Which of 12 crystals of space group Immm has a formation energy of -0.34 eV/atom, within 0.06 eV/atom? The formation energy is calculated with PBE in CP2K, one candidate at a time.

Earlier calculations give the volume per atom of each candidate, listed below.

```
candidate	volume per atom (Å³)
Ni2RuSi6	13.96
CoPt2Si6	15.08
Ge7Se5S2	22.12
Zr2HfCN2	12.36
SiGeSn2O8	10.84
TiSi2SnO8	9.83
CoW2B2	10.29
TaVSi2	14.46
Ni2Mo	12.37
Co2PtGe6	16.57
Sc4InN5	11.85
HfTaSi2	16.72
```

The candidates are crystals of space group Immm. Earlier results for crystals of space group Immm indicate that a larger volume per atom mostly comes with a higher formation energy, and this guides which candidate is tried. The search begins with Zr2HfCN2, whose formation energy comes out at -1.60 eV/atom. The next candidate, HfTaSi2, has a larger volume per atom of 16.72 Å³ and gives -0.38 eV/atom. The value lies within the tolerance, so this crystal is the answer to the search.